# Worked example: which biaxial strain in the (001) plane yields the wanted band gap for Si3N4 (I-43d)

We want the biaxial strain in the (001) plane at which Si3N4 (I-43d) has a band gap of 5.460 eV. A deviation of up to 0.020 eV is acceptable. The calculations use HSE06@PBE in GPAW. The geometries used here come from an earlier relaxation with PBE. The calculations are limited to the settings 0, +1, +2 and +3 %.

Step 1: run at 0 %. The value is 5.495 eV. The first setting lies at the end of the range. Its value is too high. So the search continues on the one side that is left, with +1 %. This gives 5.415 eV. Look at the neighbouring settings 0 % and +1 %. Their results bracket 5.460 eV. Both miss the tolerance. The best available choice is 0 %, at 5.495 eV. Interpolating linearly gives an estimate of about +0.4 %.